Searching films with (110) faces for a target ionisation energy

We search 11 films with (110) faces for one with an ionisation energy of 3.5 eV to within 0.1 eV, running r2SCAN calculations in VASP one candidate at a time. Earlier work has given us the band gap for all candidates, shown in the following table.

\begin{tabular}{lrrr}
\hline
candidate & crystal structure & film & band gap (eV) \\
\hline
HfO2(110) & I4\_1/amd & 8.4 Å & 4.45 \\
CsKF2(110) & P4/mmm & 5.7 Å & 5.09 \\
Rb2Se(110) & antifluorite & 17.2 Å & 1.99 \\
MgZnO2(110) & P4/mmm & 17.0 Å & 1.97 \\
BeSe(110) & zinc blende & 20.1 Å & 2.81 \\
CuCl(110) & zinc blende & 5.6 Å & 1.78 \\
HgCdTe2(110) & Pmc2\_1 & 11.9 Å & 1.09 \\
K2O(110) & antifluorite & 11.2 Å & 1.42 \\
CuInS2(110) & I-42d & 9.7 Å & 0.91 \\
KCl(110) & rock salt & 8.8 Å & 5.14 \\
AlP(110) & zinc blende & 11.6 Å & 1.62 \\
\hline
\end{tabular}

Earlier results give us a hint for films with (110) faces. Those whose band gap is larger mostly have an ionisation energy that is higher, so we pick candidates with that in mind. The search begins with K2O(110), which gives 2.5 eV. With the result below the target, the next choice is Rb2Se(110), which has a larger band gap of 1.99 eV. Its result is 3.5 eV. This is close enough, so the search ends with this crystal after two runs.